# Search among crystals of space group R3m for a target transverse speed of sound

Goal: find among 14 crystals of space group R3m a crystal whose transverse speed of sound is 1.2 km/s, within 0.1 km/s. Each candidate was calculated separately with SevenNet-0 in SevenNet 0.13.0. The volume per atom of each candidate was already known from earlier calculations and is listed below.

| candidate | volume per atom (Å³) |
|---|---|
| Co2CuAg | 12.969 |
| FeCo3Ni3 | 10.541 |
| TiMoN | 11.717 |
| Cd3PbSe4 | 32.081 |
| Zn2Cd2SeS3 | 23.998 |
| CuSbSO | 18.571 |
| Al2AsP | 22.113 |
| NaBiTeSe | 30.582 |
| Al5SbP2N2 | 17.369 |
| Al2Ga5Sb4As3 | 27.265 |
| AlB4N5 | 6.821 |
| Al4InN5 | 11.676 |
| ZnGeAs2 | 23.745 |
| In7Au4Sb | 25.236 |

Among crystals of space group R3m, a larger volume per atom had mostly gone with a lower transverse speed of sound in earlier results, and we chose candidates accordingly.

1. The search began with TiMoN. Its transverse speed of sound was 3.9 km/s.
2. The value was above the target. We moved to a larger volume per atom and took Zn2Cd2SeS3 (23.998 Å³), which gave 2.0 km/s.
3. From a linear estimate through the last two results, the target lay near a volume per atom of 29.169 Å³. Of the candidates left, NaBiTeSe came closest with 30.582 Å³. It gave 1.5 km/s.
4. Since the result was too high, we chose Cd3PbSe4, with a larger volume per atom (32.081 Å³). Its result was 1.3 km/s.

So this was the crystal in question, found after four runs.